The aim is to find the pressure at which the lattice parameter a of AlB5P6 (P-62m) reaches 5.710 Å, within 0.003 Å. This is determined by calculations with PBE+D3(BJ) in GPAW. Runs can be carried out at 0, 2, 4 and 6 GPa and at no other settings.

The first setting tested was 0 GPa, giving 5.764 Å. It is known that pressure usually shortens the lattice parameters. Because the current value is too high, 4 GPa was chosen next, and it yielded 5.724 Å. Joining the last two results by a straight line puts the target at roughly 5.4 GPa. At 6 GPa, the nearest available setting, the result was 5.710 Å. The target of 5.710 Å is thereby met within the tolerance, and the search was stopped.